## Search over biaxial strain in its plane for a chosen work function of ZrSnTe4 (single layer)

Using PBEsol in VASP, I search for the biaxial strain in its plane that gives ZrSnTe4 (single layer) a work function of 5.22 eV, with a tolerance of 0.01 eV. In this workflow I am limited to the settings 0, +0.8, +1.6 and +3.2 %.

My first run is at +3.2 % and gives 5.44 eV. Because the first run, at the end of the range, gave a value that was too high, I could only move in one direction. I chose +0.8 % and obtained 5.26 eV. The straight line through the last two results crosses the target at about +0.27 %. At the nearest setting, 0 %, I get 5.20 eV. No setting meets the target. Settings 0 % and +0.8 % are neighbours, and 5.22 eV falls between their results, yet both miss by more than the tolerance. I report 0 % as the closest, at 5.20 eV, and note that linear interpolation puts the target near +0.27 %.